Search over biaxial strain in the (001) plane for a set density in LiCo3O6 (C2/m)

For LiCo3O6 (C2/m), the question is which biaxial strain in the (001) plane gives a density of 4.76 g/cm³, to within 0.02 g/cm³. It is answered with PET-OMat-S calculations in UPET. Calculations are restricted to -2, -1, 0, +1 and +2 %, with no values in between.

A first run at 0 % yields 4.59 g/cm³.
Because stretching a crystal usually lowers its density, a value that is too low points towards −1 %. That setting yields 4.67 g/cm³.
A linear estimate from the last two runs puts the target near −2.1 %. The closest setting available, −2 %, gives 4.76 g/cm³.
That is close enough to 4.76 g/cm³, and the search finishes here.